**Matching a target maximum zone-centre phonon frequency without LO shift among crystals of three elements**

We search 11 crystals of three elements for one with a maximum zone-centre phonon frequency without LO shift of 325 cm⁻¹ within 6 cm⁻¹, calculating the maximum zone-centre phonon frequency without LO shift with optB88-vdW in CP2K for one candidate at a time.

The table below lists the mean nearest-neighbour distance of each candidate from earlier calculations.

```
candidate     structure  mean nearest-neighbour distance (Å)
GaInS2            P-3m1                                 2.47
AlGaBi2            P3m1                                 2.79
ZnSnP2            P-4m2                                 2.45
AlGaBi2           I-42d                                 2.79
LiZnP      half-Heusler                                 2.50
InCuO2             R-3m                                 1.95
TiPdGe     half-Heusler                                 2.59
PtSnS4            P-3m1                                 2.52
Al5As4P            Imm2                                 2.44
MoSeS             P-3m1                                 2.49
Al2SbAs             R3m                                 2.54
```

In earlier results for crystals of three elements, the maximum zone-centre phonon frequency without LO shift is mostly lower where the mean nearest-neighbour distance is larger. This guides which candidate we examine next.

The first candidate, Al5As4P, gives 415 cm⁻¹. The value exceeds the target, and we choose Al2SbAs, whose mean nearest-neighbour distance is larger at 2.54 Å. It gives 346 cm⁻¹. The straight line through the last two results meets the target at a mean nearest-neighbour distance of about 2.57 Å, so TiPdGe, with 2.59 Å, comes next. It gives 235 cm⁻¹. Search terminated without result. From the results so far and the search rule, the sought crystal should have a mean nearest-neighbour distance between 2.54 Å and 2.59 Å. None of the untried candidates falls in this interval. Closest value obtained: 346 cm⁻¹, for Al2SbAs.